Finding the strain along [010] under uniaxial stress that gives MgGa2O4 (Imma) the wanted minimum direct gap

Goal: find the strain along [010] under uniaxial stress at which MgGa2O4 (Imma) has a minimum direct gap of 2.46 eV, give or take 0.01 eV. Method: PBE in the unnamed code. For this check, the available settings are -2.4, -1.6, -0.8 and 0 %, so the answer has to come from one of those.

First run at -1.6 %: 2.53 eV. That's too high, and one run doesn't show which way to go, so the next is at -2.4 %. It gives 2.56 eV. A straight line through the last two runs reaches the target at about +0.27 %. The nearest available setting is 0 %, which gives 2.46 eV. That is within the tolerance, so the search stops here.